This search goes through 9 crystals of three elements to find one with a volume per atom of 27.2 Å³, within 0.5 Å³. Candidates are calculated one by one with PBE, using VASP.

The table below lists the mean atomic mass of each candidate, which is already known.

| candidate | structure | mean atomic mass (u) |
|---|---|---|
| TiNbAs6 | Fm-3m | 73.8 |
| SmHfW | P-6m2 | 170.9 |
| Mg3ZrN | Pm-3m | 35.6 |
| ZrWSe3 | P4/mmm | 102.4 |
| Li4HN | P6/mmm | 7.1 |
| ZrHf3S8 | P-3m1 | 73.6 |
| Y3BO4 | Pm-3m | 42.7 |
| SrTiO3 | R3m | 36.7 |
| Ge3SbSe | P-6m2 | 83.7 |

Earlier results for crystals of three elements show that those with a higher mean atomic mass mostly have a larger volume per atom. This rule guides the choice of the next candidate.

1. Candidate 1 is ZrHf3S8, with a calculated volume per atom of 25.1 Å³.
2. This is too low, so the next candidate should have a higher mean atomic mass. We take Ge3SbSe, whose mean atomic mass is 83.7 u. It gives 24.5 Å³.
3. Ge3SbSe gives a result further from the target, although the rule of thumb suggested otherwise. Other factors besides the mean atomic mass play a role. The search continues. To raise the result, we choose a higher mean atomic mass. The candidate ZrWSe3 (102.4 u) gives 27.4 Å³.

This result is within the tolerance, so this is the crystal being sought.